This section looks for the biaxial strain in the (0001) plane at which the minimum direct gap of LiAlS2 (P3m1) comes to 3.39 eV (to within 0.02 eV). The calculations use G0W0@PBE in VASP. All structures had first been relaxed with PBEsol, and the calculations were then done on them. Calculations can be run only at the following settings: -3, -1.5, 0, +1.5 and +3 %.

A first calculation at +1.5 % yields 3.17 eV.

The result falls short of the target, but it does not tell us which way to go. A second run at -1.5 % gives 3.39 eV. Since this is close enough to 3.39 eV, the search ends at this point.